**Finding the strain along [11-20] under uniaxial stress that gives Si2GeSn (P3m1) a chosen uniaxial stress**

We want the strain along [11-20] under uniaxial stress at which Si2GeSn (P3m1) has a uniaxial stress of 2.3 GPa, within 0.2 GPa. To find it, runs are made with GFN1-xTB in tblite. Only the settings -3, -1.5, +1.5 and +3 % are available for calculation.

The first run, at +1.5 %, gives 1.1 GPa.

As things stand the result is too low. We know that more stretching needs more tensile stress, and this points towards +3 %. That setting gives 2.2 GPa. That is close enough to the target to count, and the search ends here.